This record addresses the following question: at which pressure does the minimum direct gap of Si2SnO6 (C2) reach 3.467 eV, within 0.009 eV? The answer is determined by calculations with PBE in CP2K. The search is restricted to the computed settings, namely 0, 1.5, 3 and 6 GPa.

A first calculation at 0 GPa gives 3.409 eV.

A value that is too low at the outermost setting leaves only one direction open. This was the outcome of the first run, and the search continued with 3 GPa, which gave 3.530 eV.

From the last two points, a linear estimate puts the target at roughly 1.4 GPa. The nearest setting is 1.5 GPa, where the result is 3.473 eV.

This value lies within the tolerance of the target, and the search stops after three runs.